Target: a minimum direct gap of 0.978 eV for InAu7O4 (C2/m), within 0.010 eV. Setting varied: biaxial strain in the (100) plane. Method: r2SCAN in the unnamed plane-wave code. The structures used here come from an earlier relaxation with PBE. The data set covers -2, -1, 0, +1 and +2 % and no other settings.

We start at 0 %. This gives 0.932 eV. This is too low. One run does not show which way to go, so a second run is made at +1 %. It gives 0.980 eV.

This is close enough to 0.978 eV. The search is complete. The runs can be interpolated. This puts exactly 0.978 eV at about +0.96 %.